## Choosing the share of Ni replaced by Mn for a set distance to the site's neighbours in Ni (fcc)

The question is which share of Ni replaced by Mn brings the distance to the site's neighbours of Ni (fcc) to 2.462 Å within 0.002 Å. It is answered by runs with PBEsol in Quantum ESPRESSO 7.5. The available settings are limited to 0, 3.7, 6.25 and 12.5 %.

The first run is at 3.7 % and gives 2.454 Å. The result lies below the target. The direction is not yet known from a single run. A second run at 0 % gives 2.449 Å.

By a straight line through the last two results, the target lies at about 9.6 %. The nearest setting available is 12.5 %. There the result is 2.467 Å. Joined by a straight line, the last two runs reach the target at about 9.0 %. So the next run is at 6.25 %, the nearest setting available. It gives 2.466 Å. The results for 3.7 % and 6.25 % lie on either side of 2.462 Å. These are neighbouring settings. Neither falls within the tolerance. The closer result comes from 6.25 %: 2.466 Å. A straight line between them would reach 2.462 Å near 5.4 %.